I searched for the strain along [001] under uniaxial stress at which the volume per atom of W3MoTe4Se4 (Pmm2) is 22.122 Å³, give or take 0.020 Å³, using PET-OMat-S+D3(BJ) in UPET. Only -3, -2, -1 and 0 % are available as settings for these runs.

First I tried 0 % and got 22.482 Å³.

With the current value too high, and given that stretching a crystal usually gives it more volume, the sensible next step was -1 %. It produced 22.363 Å³.

The last two runs, joined by a straight line, point to roughly -3.0 %. I used -3 %, the closest available, and it gave 22.121 Å³.

This lands close enough to the target of 22.122 Å³, and the search ended after three runs.

The table that follows lists the same runs again, in the order in which they were made.

```
strain (%),volume per atom (Å³)
0,22.482
-1,22.363
-3,22.121
```